### Biaxial strain in the (001) plane and the density of states near the Fermi level of Pd2TeSe3 (Pc)

The search described here concerns the biaxial strain in the (001) plane at which the density of states near the Fermi level of Pd2TeSe3 (Pc) attains 0.568 states/eV per atom, allowing a deviation of 0.006 states/eV per atom. It relies on calculations with optB86b-vdW, run in VASP 6.6.1. Prior to these calculations, the structures were relaxed with rev-vdW-DF2. The set of permitted settings comprises -4.5, -3, -1.5 and 0 % and nothing beyond these.

The search begins at 0 %, where the result is 0.580 states/eV per atom. A result above the target at the outermost setting leaves only one direction open for the search. The calculation proceeds to -1.5 %, which gives 0.565 states/eV per atom. The result is therefore close enough to the target of 0.568 states/eV per atom, and the search ends after two runs. Interpolating between the calculated points, the target of exactly 0.568 states/eV per atom would be reached at approximately -1.20 %.